**Cu3SbSe4 (R3m): finding the pressure that gives the wanted lattice parameter a**

The task: find the pressure at which Cu3SbSe4 (R3m) has a lattice parameter a of 3.84 Å, within 0.01 Å. We use PET-MAD-S 1.6 in UPET for each run. Only a fixed set of settings can be run: 0, 1.5, 3 and 4.5 GPa.

Our first setting is 4.5 GPa. It gives 3.76 Å. With the value too low, we look to what we know: pressure usually shortens the lattice parameters. This points to 1.5 GPa, which gives 3.84 Å. The search ends here, after two runs, since this result meets the target within the tolerance.